## Target volume per atom for ZrN (NiAs type) and the strain along [0001] under uniaxial stress that gets there

The question is at what strain along [0001] under uniaxial stress the volume per atom of ZrN (NiAs type) reaches 12.32 Å³, to within 0.01 Å³. It is answered by calculations with PBEsol in VASP. Only -1, -0.5, 0, +0.5 and +1 % are on offer as run settings.

At 0 % the calculation returns 12.28 Å³.

+0.5 % was chosen next because stretching a crystal usually gives it more volume and the last value was too low. It comes out at 12.32 Å³. Inside the tolerance, so no further runs are needed. Two runs in all.